Calculations with PBE in GPAW were used to determine at which thickness of a film with (001) faces the density of states near the Fermi level of Al2Ni (Immm) came to 0.56 states/eV per atom, within 0.01 states/eV per atom. The calculations were restricted to the settings 4, 8, 12 and 16 Å, and no other values were accessible.

Starting at 12 Å, the first result was 0.51 states/eV per atom. The value was too low. Since one run alone did not show which way to go, a second run followed at 4 Å, giving 0.77 states/eV per atom. The target lay between the results at 4 Å and 12 Å, so the next run was made at 8 Å, which gave 0.56 states/eV per atom. This met the target within the tolerance, which concluded the search.